We seek the biaxial strain in the (001) plane at which TiSnPb2O6 (Amm2) has a strain normal to the plane of 0.7 % (tolerance 0.2 %). The strain normal to the plane is calculated with PET-OMAD-S, using UPET 0.3.1. The available settings are -1, -0.5, +0.5 and +1 %. Runs cannot be performed anywhere else.

A first calculation at +1 % yields -1.4 %. The value so far is too low. Since a crystal that is stretched in a plane usually gets thinner across it, the next setting to try is +0.5 %, which gives -0.7 %.

A straight line through the two latest results meets the target near -0.50 %, so the next run is at -0.5 %: 0.7 %. That lies within the tolerance, and the search is complete after three runs.